For Cu3AsS4 (P-43m), the question is which biaxial strain in the (001) plane gives a volume per atom of 18.901 Å³ within 0.020 Å³. Each run is an rMS-RPBEl calculation in VASP 6.6.1. The entries for this crystal cover 0, +0.8, +1.6 and +2.4 % and no other settings.

First run: 0 %, giving 18.607 Å³.

The value so far is too low. Since stretching a crystal usually gives it more volume, the next run uses +1.6 %, which gives 18.895 Å³.

With this run the target of 18.901 Å³ is reached within the tolerance, after two runs in all.